Screening of crystals of four elements for a prescribed minimum direct gap

The question is which of 14 crystals of four elements has a minimum direct gap equal to 0.539 eV to within 0.080 eV. Candidates are calculated one after another with LDA, using VASP. The geometries are those obtained from an earlier relaxation with rVV10. For guidance, the previously known mean atomic mass of each candidate is listed.

| candidate | structure | mean atomic mass (u) |
|---|---|---|
| HfGe3Sn2O9 | P4mm | 51.85 |
| Ba2NbBiO6 | Pmm2 | 67.25 |
| AlGa2B2N5 | Imm2 | 25.81 |
| GeBi2Te2S2 | R3m | 115.70 |
| WMoTe3S | P3m1 | 115.77 |
| GeBi3SbTe7 | P3m1 | 142.88 |
| Ge4PbTe4S | R3m | 104.02 |
| GeBi2Te2Se2 | R3m | 129.10 |
| NbPb2SbO6 | Pmm2 | 72.51 |
| GeSb2Te2Se2 | R3m | 104.18 |
| Pt2Sn2Se5S3 | Pm | 93.22 |
| PdPtSe4O10 | P-1 | 48.59 |
| Pt4SeS3O4 | P3m1 | 84.96 |
| WMo3Te6Se2 | P3m1 | 116.27 |

The choice is guided by earlier results for crystals of four elements: in these, the minimum direct gap is mostly smaller where the mean atomic mass is higher.

The search begins with NbPb2SbO6, which gives 1.188 eV. To lower the result, Ge4PbTe4S is chosen, whose mean atomic mass is higher (104.02 u). Its value is 0.807 eV. The two most recent results, on a straight line, reach the target at a mean atomic mass of approximately 126.18 u. Calculated next: GeBi2Te2Se2 (129.10 u), with 0.218 eV. A straight line through the last two results puts the target at a mean atomic mass of about 115.43 u. Of the remaining candidates, GeBi2Te2S2 (115.70 u) comes nearest. It gives 0.526 eV. This crystal meets the criterion, which concludes the search.